### The biaxial strain in the (010) plane at which W3MoSe8 (Imm2) reaches a chosen mean nearest-neighbour distance

The target is a mean nearest-neighbour distance of 2.5397 Å for W3MoSe8 (Imm2), with a tolerance of 0.0008 Å, and the setting to be varied is the biaxial strain in the (010) plane. The calculations are done with MACE-MPA-0+D3(BJ) in MACE. The calculations are possible at the settings -1.6, -0.8, 0, +0.8 and +1.6 % and at no others.

The initial run is made at 0 % and gives 2.5349 Å.

Stretching a crystal usually moves its atoms apart, as is known from physics. With the current value too low, this fixes the side on which the next setting lies, and +1.6 % was therefore run. Its result was 2.5438 Å.

The last two runs define a straight line that crosses the target at about +0.86 %. Of the available settings, +0.8 % is closest, and it yields 2.5392 Å.

With this result the target of 2.5397 Å is met within the tolerance, and the search ends.